For ZrO2 (I4_1/amd), we search for the thickness of a film with (001) faces that brings the band gap to 3.81 eV, allowing a deviation of 0.02 eV. All runs use SCAN in VASP 6.6.1. The atomic positions and cell shapes come from an earlier relaxation with PBEsol. Only the following settings are available for runs: 5.3, 8, 10.7 and 13.3 Å.

We begin at 10.7 Å and obtain 3.69 eV. We are below the target and do not yet know in which direction the value rises, so a second run is made at 5.3 Å. It yields 4.11 eV. The results at 5.3 Å and 10.7 Å bracket the target. A run at 8 Å, between the two, yields 3.80 eV. Since this is within the tolerance, the search is finished after three runs.